## Dependence of the band gap of Mg2TeSe (I-42d) on biaxial strain in the (001) plane, with a search for a set value

At which biaxial strain in the (001) plane the band gap of Mg2TeSe (I-42d) reaches 2.124 eV, within 0.010 eV, is determined below by a series of PBEsol calculations in the unnamed code. The available runs are restricted to the settings -2.4, -1.2, 0, +1.2 and +2.4 %.

A first calculation at 0 % gives 2.254 eV.

The value is too high, but one run alone does not indicate the direction of change, so a second run follows at −2.4 %, giving 2.349 eV.

From the last two runs, a linear estimate puts the target at approximately +3.3 %. The next run is therefore at +2.4 %, the nearest setting available, and gives 2.121 eV.

This meets the target within the tolerance, and the search is concluded.

The following table summarises every run in the order in which it was carried out.

| strain (%) | band gap (eV) |
|---|---|
| 0 | 2.254 |
| −2.4 | 2.349 |
| 2.4 | 2.121 |